This search covers 14 crystals of two elements. The target minimum optical phonon frequency is 54.07 cm⁻¹, within 9.00 cm⁻¹. Candidates are calculated one after the other with AM05 in SIESTA. Table: volume per atom for each candidate, from earlier calculations.

```
candidate,volume per atom (Å³)
In2Au (antifluorite),23.4
NiBi (NiAs type),19.1
AlCd2 (I4/mmm),20.3
AlAs (Pa-3),21.3
WMo2 (CdI2 type),15.5
VN (WC type),8.4
BaAl4 (I4/mmm),22.9
InF3 (R-3c),14.2
RuSi2 (fluorite),14.9
AlSb (Pa-3),26.8
CaAg5 (P6/mmm),20.5
ZnPt3 (Cu3Au type),14.5
WGe (WC type),15.6
SiSn (Fmmm),28.8
```

The choice uses a trend seen before in crystals of two elements. Crystals of this kind with a larger volume per atom mostly have a lower minimum optical phonon frequency. The first candidate, VN, gives 582.30 cm⁻¹. Above the target. Next candidate: SiSn, with a larger volume per atom of 28.8 Å³. Result: 45.48 cm⁻¹. This is the crystal we were looking for. No further candidate is needed.